The band gap of WSeS (P6_3mc) depends on the number of layers. Using r2SCAN+D3(BJ) in GPAW 26.7.0, we search for the setting that brings it to 0.4 eV, within 0.1 eV. Calculations can be carried out only at the following settings: 1, 2, 3 and 4 layers.

Starting at 2 layers, the value comes out as 1.0 eV. This is too high. Since a single run does not show in which direction to proceed, a second run is made at 3 layers. It gives 0.4 eV. With this value the target of 0.4 eV is met within the tolerance, and the search is finished.